It is asked at which biaxial strain in the (100) plane the density of ScAlN2 (P-4m2) reaches 3.264 g/cm³, within 0.005 g/cm³. The question is answered by calculations with PBE in CP2K. The settings open to calculation are restricted to -0.75, 0, +0.75 and +1.5 %.

The first run, at 0 %, gives 3.296 g/cm³. The value obtained so far is too high. Since stretching a crystal usually lowers its density, the next run is made at +0.75 %, which gives 3.263 g/cm³. This is within the tolerance, and the search ends. Interpolation between the runs places the exact value of 3.264 g/cm³ at about +0.727 %.